Here is a search problem. Which of these 10 crystals of space group Pna2_1 that contain nitrogen has a band gap of 1.92 eV to within 0.10 eV? We answer it with VASP at the PBE level, one candidate after another.

For each candidate, the volume per atom is known from earlier calculations and is shown in the table.

\begin{tabular}{lr}
\hline
candidate & volume per atom (Å³) \\
\hline
ScBN2 & 9.3 \\
MgGeN2 & 12.1 \\
ScAlN2 & 12.4 \\
BeSiN2 & 8.5 \\
ScGaN2 & 13.1 \\
ZnSiN2 & 10.6 \\
GaInN2 & 13.8 \\
MgSiN2 & 10.8 \\
InAlN2 & 13.1 \\
ScInN2 & 15.3 \\
\hline
\end{tabular}

This trend holds for crystals of space group Pna2_1 that contain nitrogen in earlier results: a larger volume per atom mostly comes with a smaller band gap. It helps us decide which candidate to try.

The first candidate is MgGeN2. Its band gap comes out as 2.64 eV. Too high a result points to a larger volume per atom, and ScGaN2, at 13.1 Å³, is calculated next, yielding 3.18 eV. The result for ScGaN2 moved away from the target, against the rule of thumb. So the volume per atom is not all that counts here. Since the result exceeds the target, the next candidate has a larger volume per atom. This is ScInN2 (15.3 Å³), which gives 1.96 eV. This crystal fits the target, and the search is done.